Goal: a change in volume per atom of -2.211 % for In2B2AsN3 (Cm), within 0.200 %, by tuning the pressure. Calculations: PBE in Quantum ESPRESSO. Runs are possible at 2.5, 5, 7.5 and 10 GPa and at no other setting.

Run 1 at 10 GPa: -7.065 %. My starting point was already at the end of the range, and the result there was too low. That leaves only one direction to go, so the next run was 5 GPa, which gave -3.901 %. The linear estimate from the last two runs is about 2.3 GPa. I used 2.5 GPa, the closest setting, and got -2.075 %. This is within tolerance, so the search ends after three runs.